Choice of strain along [100] under uniaxial stress to reach a specified mean nearest-neighbour distance for Si2GeSn (Cm)

For Si2GeSn (Cm), the strain along [100] under uniaxial stress is sought at which the mean nearest-neighbour distance equals 2.451 Å within 0.001 Å. The search uses MACE-MPA-0 as implemented in MACE 0.3.16. It should be borne in mind that the workflow permits runs at -3.6, -2.4, -1.2 and 0 % alone.

Starting at 0 % yields 2.455 Å. The value so far is too high. Since stretching a crystal usually moves its atoms apart, the next setting lies on the side this indicates, and -1.2 % gives 2.451 Å. This falls within tolerance, so the search is complete after two runs.